The question for this entry: at which pressure does the density of NbWMo2S8 (Cm) reach 5.975 g/cm³, within 0.020 g/cm³? We answer it with PBE+D3(BJ) calculations in the unnamed plane-wave code. Runs are possible only at 0, 1.5, 3, 4.5 and 6 GPa.

A first calculation at 0 GPa yields 5.707 g/cm³. The current result is too low. It helps to recall that pressure raises the density. Following that, we moved to 3 GPa, with a result of 5.979 g/cm³. That is close enough to 5.975 g/cm³ to count, so the search ends after two runs.